### Tuning the Fermi velocity of TiMo (R-3m) by pressure

This search looks for the pressure at which TiMo (R-3m) has a Fermi velocity of 4.382 ×10⁵ m/s, within 0.008 ×10⁵ m/s. Each run uses PBEsol in GPAW. Runs are available only at 0, 1.5, 3 and 6 GPa.

Starting at 1.5 GPa, the calculation gives 4.264 ×10⁵ m/s.

The result is too low. To learn the direction, a second run is made at 6 GPa. It gives 4.378 ×10⁵ m/s.

The target of 4.382 ×10⁵ m/s is reached within the tolerance. The search ends here after two runs.